Calculations with LDA, run in VASP 6.6.1, are used here to find the share of In replaced by Ga that brings the lattice parameter b of AlIn5Sb6 (Pm) to 4.304 Å within 0.010 Å. Here the choice is restricted: a run can be set up at 0, 40, 60, 80 and 100 %, but nowhere else.

To begin with, a calculation at 40 % yields 4.442 Å.

The value is above the target. With a single point the direction is unclear, so the next run is at 60 %, giving 4.394 Å.

Drawing a straight line through the last two results points to roughly 97 %. The closest setting on offer, 100 %, yields 4.306 Å.

That meets the target within the tolerance, so no further runs are needed.